Biaxial strain in the (0001) plane and the Fermi velocity of CoNiCu2 (P3m1)

The target was a Fermi velocity of 3.091 ×10⁵ m/s, within 0.009 ×10⁵ m/s, for CoNiCu2 (P3m1), to be reached by choosing the biaxial strain in the (0001) plane. The calculations were done with PBE in FLEUR MaX-R8.1. The calculations could be set up only at the following settings: -3, -2, -1 and 0 %.

A first run was made at -3 %, giving 3.276 ×10⁵ m/s. Because the first run had already used an extreme setting and its value was too high, the search could only move in one direction. The next run used -1 %, which gave 3.149 ×10⁵ m/s. A linear estimate from the last two runs put the target at about -0.1 %, so the next run was at 0 %, the closest setting available. It gave 3.095 ×10⁵ m/s. This met the target within the tolerance. In all, three runs were made.